Question: for which pressure is the lattice parameter c of Ge5Sn3 (Pm) equal to 17.03 Å, within 0.01 Å? I settle it with calculations at the vdW-DF-cx level in SIESTA. The settings available to me are 0, 0.5, 1 and 2 GPa, and nothing in between.

I start at 1 GPa, which gives 17.14 Å.

So far the value is too high. From physics, pressure usually shortens the lattice parameters. I therefore continue with 2 GPa, and the result is 17.03 Å.

This satisfies the tolerance, so no further run is needed.